For Ga6In2Se5S3 (P3m1), the task is to find the biaxial strain in the (0001) plane at which the band gap equals 0.86 eV to within 0.03 eV. The runs below are vdW-DF-cx calculations done in SIESTA 5.4.2. For the structure relaxation, r2SCAN+D3(BJ) was used, which is not the method behind the values shown here. Keep in mind that the settings are fixed in advance. Only -2.25, -1.5, -0.75 and 0 % can be used.

At 0 %, the first run gives a value of 0.78 eV. The first run was made at an extreme setting, and the result was below the target. This leaves settings on one side only. We therefore try -0.75 % next and obtain 0.92 eV. The search ends without a match. Between -0.75 % and 0 % the result passes 0.86 eV, yet both values stay outside the tolerance. The best available choice is -0.75 %, which gives 0.92 eV. A linear estimate places the target at about -0.43 %.